## Control of the volume per atom of VRh2Sn (I4/mmm) by biaxial strain in the (001) plane

We searched for the biaxial strain in the (001) plane at which the volume per atom of VRh2Sn (I4/mmm) equals 14.95 Å³ to within 0.01 Å³. All runs used PBEsol as implemented in VASP 6.6.1. Runs can be performed at -0.5, 0, +0.5 and +1 %, and at no other setting.

The initial run at 0 % resulted in 14.81 Å³. So far the result is too low. It is known that stretching a crystal usually gives it more volume. The search therefore moves to +0.5 %. There the value is 14.88 Å³.

A linear estimate from the last two runs places the target near +1.00 %. We used the nearest available setting, +1 %, and obtained 14.95 Å³. This lies within the tolerance of the target value. No further runs are needed.